For W2MoSi6 (C2/m), I searched for the biaxial strain in the (010) plane that gives a volume per atom of 13.725 Å³ within 0.020 Å³, using calculations with MACE-MPA-0 in MACE 0.3.16. I could only run the calculations at -1, -0.5, 0, +0.5 and +1 %.

At 0 %, where I began, the value came out as 13.525 Å³. Because stretching a crystal usually gives it more volume, and my value was too low, I tried +0.5 % next and obtained 13.617 Å³. The straight line through the two most recent points meets the target at about +1.09 %, so I chose +1 % as the nearest possible setting. This gave 13.711 Å³. The run at +1 % gave 13.711 Å³, which is close enough to 13.725 Å³. In total I needed three runs.